# Finding the biaxial strain in the (111) plane at which Ga8AsP7 (F-43m) attains a chosen mean nearest-neighbour distance

The aim here is to find at which biaxial strain in the (111) plane the mean nearest-neighbour distance of Ga8AsP7 (F-43m) comes to 2.3933 Å, within 0.0004 Å. I answer this with PBE calculations in VASP. Calculations can be carried out only at the following settings: 0, +0.75, +1.5 and +2.25 %.

The initial calculation at +1.5 % resulted in 2.3958 Å. The value obtained so far was too high. Since stretching a crystal usually moves its atoms apart, I chose +0.75 % as the next setting, which gave 2.3934 Å. This lies within the tolerance around the target of 2.3933 Å, so I ended the search after two runs.